We have 13 crystals that contain cadmium. We want one whose band gap is 2.061 eV, give or take 0.080 eV. Candidates are calculated one by one with PBEsol in VASP.

Earlier calculations give the formation energy of each candidate. They are listed below.

```
candidate	formation energy (eV/atom)
Cd2Sn2TeSe2S (Pmm2)	-0.39
CeIn3Cd2Rh (P-4m2)	-0.33
CdZnS2 (P-6m2)	-0.52
Cd3TeSeS (I4mm)	-0.38
HfCd2GeO6 (R3)	-2.06
Sr2TlCdHg4 (R-3m)	-0.43
Mg2Zn2CdSe5 (R3m)	-0.84
MnCdTe2 (Pmn2_1)	-0.13
ZnCd3Se4 (P2_1)	-0.58
NaLaZn3CdP4 (Pm)	-0.55
HfCdO3 (Cm)	-2.53
Cd3Te2Se (I4/mmm)	-0.31
Ca2CdSb (Amm2)	-0.70
```

For crystals that contain cadmium, earlier results link formation energy and band gap. Where the formation energy is higher, the band gap is mostly smaller. That steers the search.

Our first choice is Sr2TlCdHg4. The calculation gives 0.000 eV. That is too low. So we pick a crystal with a lower formation energy: HfCdO3, whose formation energy is -2.53 eV/atom. It gives 2.084 eV. So this crystal is the one sought. We stop here.